The question is which of 14 crystals that contain aluminium has a band gap of 2.56 eV. A tolerance of 0.10 eV is allowed. Each candidate is calculated one at a time with PBEsol in Quantum ESPRESSO. The mean nearest-neighbour distance of every candidate is known from earlier calculations. It is shown below.

```
candidate	structure	mean nearest-neighbour distance (Å)
AlGaB2N4	R3m	1.664
AlInO2	P6_3/mmc	2.011
AlSiP	P3m1	2.333
ScAlN2	I4_1/amd	2.038
Al2W5Mo	P-4m2	2.544
Al3Ag	R-3m	2.795
TaAlO4	I-4m2	1.935
Al4Cd	R-3m	2.842
AlGa3As3P	Cm	2.407
Al3Ga3SbN5	Cm	1.965
AlGaInP3	Imm2	2.396
ScAlN2	Pna2_1	1.931
Li2AlGaTe4	I-4	2.650
SrAl2B2S7	R32	1.989
```

We limit the rule to crystals that contain aluminium. For these, earlier results show that a larger mean nearest-neighbour distance mostly means a smaller band gap. The next candidate is chosen accordingly.

The search begins with AlGaInP3. It gives 1.41 eV. This is too low. So a crystal with a smaller mean nearest-neighbour distance comes next. That is SrAl2B2S7, with a mean nearest-neighbour distance of 1.989 Å. It gives 2.39 eV. A straight line through the last two results puts the target at a mean nearest-neighbour distance of about 1.918 Å. Among those left, ScAlN2 (Pna2_1) comes nearest, at 1.931 Å. It gives 2.51 eV. This crystal meets the target of 2.56 eV. The search stops here.